We are looking for a crystal with a basal-plane product of resistivity and mean free path of 14.85 ×10⁻¹⁶ Ω m², give or take 0.60 ×10⁻¹⁶ Ω m², among 10 crystals of space group P6/mmm. Each candidate is calculated in turn with PBEsol, using the unnamed plane-wave code. The volume per atom of each candidate is known from earlier calculations:

```
candidate,volume per atom (Å³)
TaB2,9.0
NbC2,8.8
NbAl2,16.0
NbB2,9.1
SrAg5,20.8
LaGa2,23.1
VB2,7.7
ZrC2,9.4
BaLi5,28.1
CsAu2,31.9
```

Among crystals of space group P6/mmm, a larger volume per atom has mostly gone with a larger basal-plane product of resistivity and mean free path in earlier results. The search uses this as a guide.

A first run on TaB2 returns a basal-plane product of resistivity and mean free path of 5.78 ×10⁻¹⁶ Ω m². Since that is too low, SrAg5 is run next for its larger volume per atom (20.8 Å³). It gives 14.48 ×10⁻¹⁶ Ω m². That matches the target of 14.85 ×10⁻¹⁶ Ω m². Search closed after two runs.